**GaAs (zinc blende) and biaxial strain in the (110) plane: a step-by-step search for a wanted strain normal to the plane**

The task is to find the biaxial strain in the (110) plane at which GaAs (zinc blende) has a strain normal to the plane of -0.96 %, give or take 0.10 %. We use bond-order in LAMMPS and try one setting after another. Only -1.5, -0.75, +0.75 and +1.5 % are available as settings for the runs, and any answer must be chosen from among them.

The first run is made at -1.5 % and gives a value of 1.07 %.

With a value that is too high, we can use what physics tells us to pick the next setting. In this case a crystal that is stretched in a plane usually gets thinner across it, which points toward +0.75 %, and that setting gives -0.51 %.

The last two runs define a straight line that crosses the target at around +1.39 %. At +1.5 %, the closest setting to that, the result is -0.99 %.

That result is close enough to the target, -0.96 %, and the search ends after three runs.

The following table sums up each run discussed so far, starting with the earliest.

```
strain (%)  normal strain (%)
-1.5                     1.07
0.75                    -0.51
1.5                     -0.99
```